Choice of share of Zn replaced by Cd for a target lattice parameter c in Zn5TeS4 (I-4m2)

The task in this entry is to find the share of Zn replaced by Cd at which the lattice parameter c of Zn5TeS4 (I-4m2) comes to 28.46 Å, with a tolerance of 0.10 Å. I use PBEsol in the unnamed plane-wave code. I can only run calculations at the following settings: 0, 40, 60, 80 and 100 %.

Beginning with 60 %, I get 28.97 Å. That is too high, and one run does not show which way to go, so I make a second run at 80 %. It gives 29.33 Å.

Drawing a straight line through the two latest results, I expect the target at roughly 32 %. The nearest setting I can use is 40 %. It gives 28.51 Å. This result lies close enough to 28.46 Å, and the search ends after three runs.